The search covers 14 crystals that contain titanium. Target: an effective electron mass of 1.2 mₑ, within 0.1 mₑ. Each candidate is calculated in turn, with r2SCAN in VASP. Each candidate has a minimum direct gap from earlier calculations. These are listed below.

```
candidate   structure  minimum direct gap (eV)
TiSn3S8          R-3m                    0.921
Ti2SnO6          C222                    4.079
Ba2SrTi3O9      P-3m1                    2.393
Ba3HfTi2O9     P4/mmm                    2.340
TiSiN2O            Cc                    2.821
Ba3Zr2TiO9     P4/mmm                    2.391
Ti2Si3C5         P3m1                    1.487
Mg2TiSnO6        Pmm2                    2.917
KScTi2O6        Fm-3m                    1.510
ZrHfTi2O8          Cm                    3.411
NaTi2BiO6          R3                    3.126
BaNaTiBiO6      F-43m                    1.175
HfTi2SiO8        Immm                    2.308
HfTiGeO6         Imm2                    1.158
```

For crystals that contain titanium, minimum direct gap and effective electron mass tend to rise together. Earlier results show a larger minimum direct gap mostly paired with a larger effective electron mass. This steers the choice.

KScTi2O6 is calculated first. It gives 0.6 mₑ. The result is too low. Next is HfTi2SiO8, with a larger minimum direct gap (2.308 eV). It gives 1.2 mₑ. This is the crystal sought. The search ends after two runs.